On the thickness of a film with (10-10) faces at which Zr2AlN (P6_3/mmc) attains a set density of states near the Fermi level

For Zr2AlN (P6_3/mmc), the thickness of a film with (10-10) faces is varied until the density of states near the Fermi level equals 0.674 states/eV per atom within 0.002 states/eV per atom. All runs use r2SCAN in VASP. A separate PBE relaxation preceded these calculations. Runs are restricted to the settings 5.6, 8.5, 11.3 and 14.1 Å.

A first run at 5.6 Å gives 0.678 states/eV per atom. An extreme setting was used first and produced a result above the target. Only one side of the range is left to search. 8.5 Å gave 0.674 states/eV per atom. The target of 0.674 states/eV per atom is met within the tolerance. The search is complete after two runs.